Calculations with PBE in VASP serve to establish the biaxial strain in the (110) plane at which CuAg3I4 (P-43m) attains a density of 5.37 g/cm³, within 0.01 g/cm³. The available runs are restricted to the settings 0, +0.8, +1.6 and +2.4 %.

The first run, at +0.8 %, gives 5.41 g/cm³. It is known that stretching a crystal usually lowers its density. With the present value too high, the appropriate next setting is +2.4 %, and it gives 5.33 g/cm³. From the last two runs, a linear estimate puts the target at approximately +1.60 %. The next run is therefore at +1.6 %, the nearest setting available, and gives 5.37 g/cm³. The result agrees with the target of 5.37 g/cm³ within the tolerance, so no further run is needed.